### Finding the biaxial strain in the (10-10) plane that gives Ba2TaBiO6 (R-3) a chosen in-plane stress

For Ba2TaBiO6 (R-3), the question is which biaxial strain in the (10-10) plane brings the in-plane stress to 3.15 GPa within 0.40 GPa. Calculations with r2SCAN in the unnamed plane-wave code were used to find out. It should be said that runs could only be carried out at -2, -1, +1 and +2 %, and no intermediate settings were considered.

At −2 %, the first calculation gives −3.94 GPa. It is known that more stretching needs more tensile stress. As the result up to this point was too low, this pointed towards +1 %, which gave 1.18 GPa.

A linear estimate based on the last two runs gives about +2.2 %. The nearest available setting is +2 %, and there the result is 3.29 GPa. Since this is within the tolerance, the search stopped at this point, having taken three runs.